# Crystals of three elements: screening for a given minimum direct gap

I looked for a crystal among 10 crystals of three elements with a minimum direct gap of 1.30 eV, give or take 0.08 eV. Each candidate was calculated in turn with optB88-vdW in VASP. The crystal structures were relaxed with PBE before these calculations.

For each candidate the mean atomic mass is already known and given here.

| candidate | structure | mean atomic mass (u) |
|---|---|---|
| NbBiO5 | Cc | 54.6 |
| Zr3Si3N8 | P-6 | 33.6 |
| Li2HfN2 | P-3m1 | 44.1 |
| In2CdTe4 | I-4 | 121.8 |
| TaBiO4 | Cmmm | 75.7 |
| ZnGeN2 | Pna2_1 | 41.5 |
| ScInO3 | R3c | 41.6 |
| TaAsO4 | Cmmm | 53.3 |
| ZnCd2S3 | I-4m2 | 64.4 |
| BiVO4 | Pbcn | 54.0 |

For crystals of three elements, earlier results point to a pattern: a higher mean atomic mass usually comes with a smaller minimum direct gap. That is what I went by here.

For Zr3Si3N8, the first one I calculated, the minimum direct gap is 2.17 eV.

Above the target, so I went to a higher mean atomic mass. ZnCd2S3 (64.4 u) gives 1.13 eV.

Drawing a straight line through the last two results points to a mean atomic mass near 59.4 u. I ran NbBiO5, with 54.6 u, and got 0.68 eV.

For NbBiO5 the value went the wrong way despite its mean atomic mass. The rule of thumb does not hold every time, and I carried on. Since the result is below the target, I picked ScInO3, with a lower mean atomic mass of 41.6 u. Its result is 2.71 eV.

A straight line through the last two results puts the target at a mean atomic mass of about 50.6 u. The nearest candidate left is TaAsO4 (53.3 u), and it gives 1.29 eV.

This is the crystal I was looking for, so the search ends here.